**Finding the biaxial strain in the (001) plane that gives NbWCN (Pm) the wanted density**

Calculations with VASP at the r2SCAN level are employed to determine the biaxial strain in the (001) plane at which the density of NbWCN (Pm) equals 9.858 g/cm³ within 0.010 g/cm³. Calculations are available only at -1.5, -1, -0.5 and 0 %, so the answer has to be drawn from these settings.

The opening run is made at 0 % and returns 9.764 g/cm³. The result so far was too low, and since stretching a crystal usually lowers its density, the next run used −1 %, which gave 9.888 g/cm³. With the target enclosed by the values at −1 % and 0 %, a run at the intermediate setting −0.5 % follows, giving 9.826 g/cm³. No available setting satisfies the target of 9.858 g/cm³. The results for the adjacent settings −1 % and −0.5 % lie on either side of it without coming within the tolerance, and the nearer of them, −1 %, gives 9.888 g/cm³. Interpolating linearly between the two suggests that the target would be reached at about −0.76 %.